I wanted to find the biaxial strain in the (110) plane at which the mean nearest-neighbour distance of Cu2ZnSnSe4 (I-42m) reaches 2.4079 Å, within 0.0020 Å, using LDA calculations in VASP. Calculations can be carried out at -2, -1, 0, +1 and +2 % and at no other setting.

I began with a run at -1 %, which gave 2.3854 Å. At this point the result is too low. I know that stretching a crystal usually moves its atoms apart, so the next setting to try is +1 %. It gave 2.4029 Å. The linear estimate from the two latest runs is +1.6 %. Taking the nearest setting, +2 %, I obtained 2.4114 Å. I found no setting that gives 2.4079 Å within the tolerance. The settings +1 % and +2 % are adjacent, and their results lie on either side of the target without reaching it. Of the two, +2 % comes closest with 2.4114 Å. Interpolating linearly, the target would be reached at about +1.6 %.